Among 10 silicon-doped crystals that contain nitrogen, we look for a change in volume per atom of 4.35 % within 0.10 %, computing each candidate with r2SCAN in VASP. For each candidate, the distance to the site's neighbours is known from earlier calculations. The table lists these values.

\begin{tabular}{lrrr}
\hline
candidate & crystal structure & defect & mean distance to neighbours (Å) \\
\hline
AlN & rock salt & Si-doped, cell of 54 atoms & 2.037 \\
YScInN3 & I4mm & Si-doped, cell of 30 atoms & 2.604 \\
In3P2N & P3m1 & Si-doped, cell of 24 atoms & 2.576 \\
CuCSN & P6\_3mc & Si-doped, cell of 32 atoms & 1.640 \\
Sc3AlN4 & R-3m & Si-doped, cell of 32 atoms & 2.037 \\
Al3BN4 & P-42m & Si-doped, +2.4\% biaxial strain in the (001) plane, cell of 32 atoms & 1.740 \\
BaHfN2 & P4/nmm & Si-doped, cell of 32 atoms & 2.539 \\
Al3AsPN & P3m1 & Si-doped, cell of 24 atoms & 2.358 \\
ZrTiCN & R3m & Si-doped, cell of 28 atoms & 2.442 \\
B2PN & P-4m2 & Si-doped, cell of 32 atoms & 2.012 \\
\hline
\end{tabular}

For silicon-doped crystals that contain nitrogen, earlier results link a larger distance to the site's neighbours with a larger change in volume per atom in most cases. The next choice relies on this.

We start with Si-doped AlN. The calculation gives 0.70 %.

This is too low, so we take a crystal with a larger distance to the site's neighbours next: Si-doped YScInN3, whose distance to the site's neighbours is 2.604 Å. It gives 6.37 %.

A linear estimate from the last two results places the target near a distance to the site's neighbours of 2.402 Å. We take Si-doped ZrTiCN, the closest remaining candidate at 2.442 Å, and obtain 4.05 %.

From a linear estimate through the last two points, the target lies at a distance to the site's neighbours of about 2.463 Å. Si-doped BaHfN2, at 2.539 Å, comes closest and returns 4.31 %.

The result lies within the tolerance. We take this crystal as the answer and end the search.